### A wanted volume per atom among crystals of space group P1

Question: which of 15 crystals of space group P1 reaches a volume per atom of 22.2 Å³, within 0.6 Å³? I answer it one calculation at a time, with PBEsol in VASP 6.6.1.

Each candidate with its known mean atomic mass:

\begin{tabular}{lr}
\hline
candidate & mean atomic mass (u) \\
\hline
Pd4Te3Se4S & 96.4 \\
AlIn5WO12 & 51.4 \\
Ga2CuAgSe4 & 78.3 \\
Mg4Si2GeSnN8 & 28.5 \\
Si6GeSn5N16 & 37.8 \\
Na2Ga2Si3GeO12 & 26.7 \\
Mg3CdSi2Ge2N8 & 31.2 \\
AuPtGe2Sn6 & 125.0 \\
Si4GeSnN8 & 29.7 \\
Re2MoSe4 & 112.0 \\
Li4SiGeS6 & 26.7 \\
GeSn3Se2S6 & 64.9 \\
GaIn3S6 & 60.7 \\
In2Cu2TeSeS2 & 78.4 \\
Ba3SrSn4O8 & 68.9 \\
\hline
\end{tabular}

Earlier results for crystals of space group P1 show that those with a higher mean atomic mass mostly have a larger volume per atom. I use this to choose candidates. Si4GeSnN8 comes first. It gives 10.7 Å³. Too low a result was obtained, and the next candidate, Pd4Te3Se4S, was picked for its higher mean atomic mass of 96.4 u. Its result is 20.7 Å³. A linear estimate gives a mean atomic mass of about 106.4 u. Among the remaining candidates, Re2MoSe4 is closest with 112.0 u. It gives 20.7 Å³. Below target. The next choice is AuPtGe2Sn6, with a higher mean atomic mass of 125.0 u, giving 22.6 Å³. This crystal meets the target. Done after four runs.